Which of 11 crystals that contain lead has a minimum direct gap of 3.0 eV, to within 0.1 eV? To answer this, the minimum direct gap is calculated candidate by candidate with HSEsol, using VASP. As a preliminary step, the crystal structures had been relaxed with r2SCAN, and these structures were then used unchanged. To guide the search, we use the mean atomic mass, which is known for each candidate and is shown below.

```
candidate           structure  mean atomic mass (u)
HfTi2Pb3O9               Cmmm                 69.32
Pb5Te2SeS2               I4mm                143.43
Pb2TeS                 P4/mmm                143.51
LaNbPb2O6                Pmm2                 74.22
ZnSn2Pb3Se6              P4mm                116.52
PbZrO3       cubic perovskite                 69.28
ScNbPb2O6              P4/mmm                 64.83
TaAlPb2O6                Pmm2                 71.83
Pb2TeS                   R-3m                143.51
HfTiPb2O6               Fm-3m                 73.68
Sr2ZrPbO6               Fm-3m                 56.97
```

Among crystals that contain lead, a higher mean atomic mass has in earlier results mostly gone together with a smaller minimum direct gap. The search uses this to decide which candidate to try.

1. As the first candidate we take Pb2TeS (P4/mmm). Its minimum direct gap comes out at 0.4 eV.
2. To raise the value toward the target, a crystal with a lower mean atomic mass is chosen next: LaNbPb2O6, at 74.22 u, which gives 3.0 eV.

The search thus ends with LaNbPb2O6, whose value of 3.0 eV meets the target within the tolerance. It took two runs.